## Search for a given band gap among crystals with the zinc-blende structure

Which of 14 crystals with the zinc-blende structure has a band gap of 1.43 eV, within 0.10 eV? Candidates are calculated one after another with HSE06 in the unnamed code. Structural relaxation preceded these calculations and was done with PBE.

Each candidate's mean atomic mass, known beforehand, is given in the following table.

\begin{tabular}{lr}
\hline
candidate & mean atomic mass (u) \\
\hline
AlAs & 51.0 \\
HgTe & 164.1 \\
InAs & 94.9 \\
HgSe & 139.8 \\
SiGe & 50.4 \\
AgI & 117.4 \\
ZnS & 48.7 \\
CdS & 72.2 \\
BAs & 42.9 \\
InN & 64.4 \\
CdTe & 120.0 \\
SiC & 20.0 \\
ZnTe & 96.5 \\
GaP & 50.3 \\
\hline
\end{tabular}

In earlier results for crystals with the zinc-blende structure, crystals whose mean atomic mass is higher mostly had a smaller band gap. The search follows this rule within the family.

The search opens with AlAs, whose band gap comes out as 2.15 eV.

Too high a value calls for a higher mean atomic mass. The candidate CdS, with 72.2 u, is calculated next and gives 2.03 eV.

With the result too high, ZnTe is chosen for its higher mean atomic mass of 96.5 u. It returns 2.07 eV.

The result for ZnTe moved away from the target, against the rule of thumb, so the mean atomic mass is not all that counts. Since the result exceeds the target, AgI follows, its mean atomic mass being higher at 117.4 u. The result is 2.51 eV.

The rule of thumb fails for AgI, whose result moved away from the target. The search continues with this in mind, as mean atomic mass is not all that matters. Since the result exceeds the target, HgSe follows, its mean atomic mass being higher at 139.8 u. The result is 0.00 eV.

From a linear estimate the target lies near a mean atomic mass of 127.0 u. Among the candidates left, CdTe at 120.0 u is closest. It returns 1.46 eV.

That value meets the target of 1.43 eV, so this crystal is the one looked for.